**Finding the biaxial strain in the (110) plane that gives AlN (rock salt) the wanted maximum zone-centre phonon frequency without LO shift**

For AlN (rock salt), I'm looking for the biaxial strain in the (110) plane that gives a maximum zone-centre phonon frequency without LO shift of 578.50 cm⁻¹ ± 10.00 cm⁻¹, using r2SCAN in GPAW. The runs are limited to the following settings: -4.5, -3, -1.5 and 0 %.

Starting point 0 %, result 458.44 cm⁻¹. The value from the first run is too low, and that run used the end setting of the range. So the only settings worth trying are on the opposite side. With -3 % the result is 585.09 cm⁻¹. Good enough. The search ends here, after two runs in total. For exactly 578.50 cm⁻¹, interpolation between the runs gives roughly -2.84 %.